The search covers 15 single layers that contain bromine, with a target band gap of 2.87 eV and a tolerance of 0.10 eV. The band gap of one candidate at a time is calculated with rev-vdW-DF2 in VASP 6.6.1. For each candidate, the mean nearest-neighbour distance from previous calculations is given in the table below.

| candidate | mean nearest-neighbour distance (Å) |
|---|---|
| CrFeBr6 | 2.508 |
| GeIBr | 2.899 |
| AlCuPBr | 2.351 |
| In2IBr | 3.114 |
| TiMnS2Br2 | 2.476 |
| CdBr2 | 2.802 |
| Cr2SbIBr2 | 2.592 |
| SbBrO | 2.553 |
| CdPbBr4 | 2.856 |
| MoBr2O2 | 2.038 |
| Al2InTlBr8 | 2.632 |
| CrGaS2Br2 | 2.452 |
| Ag2IBr | 2.786 |
| In2BrCl | 2.927 |
| Ge2BrN | 2.177 |

In earlier results for single layers that contain bromine, the band gap is mostly larger when the mean nearest-neighbour distance is larger. This relation is used to select the next candidate.

Candidate 1 is SbBrO, and the result is 1.77 eV. With the result too low, the search turns to a larger mean nearest-neighbour distance. CdPbBr4, with 2.856 Å, gives 2.82 eV. The result agrees with the target of 2.87 eV within the tolerance. The search ends with this crystal.